I looked for the pressure at which Zn2Sn3O8 (C2/m) has a lattice parameter c of 5.346 Å, within 0.002 Å. The runs used rigid-ion Morse in LAMMPS. The calculations can only be done at 0, 1.5, 3 and 4.5 GPa, so those are the values to pick from.

I began with a run at 0 GPa. It came out at 5.383 Å.

So far the value is too high. Since pressure usually shortens the lattice parameters, the next setting should be 1.5 GPa. It gives 5.370 Å.

A linear estimate from the last two runs puts the target near 4.3 GPa. I used 4.5 GPa, the closest setting available. The result was 5.347 Å.

This lies within the tolerance of the target. The search took three runs.